Our task is to find the share of Al replaced by B that brings the maximum zone-centre vibration frequency of AlN (wurtzite) to 1118 cm⁻¹, within 20 cm⁻¹. Each trial is a calculation with PBEsol, run in VASP. The available settings are limited to 0, 33.3, 66.7, 83.3 and 100 %. Other settings cannot be computed.

We start at 83.3 %. The result is 1051 cm⁻¹. The result is too low, but one point alone does not show the direction. A second run at 33.3 % gives 910 cm⁻¹. This moved the value away from the target, so we go the other way. At 100 % the result is 1117 cm⁻¹. This meets the target of 1118 cm⁻¹ within the tolerance. The search took three runs.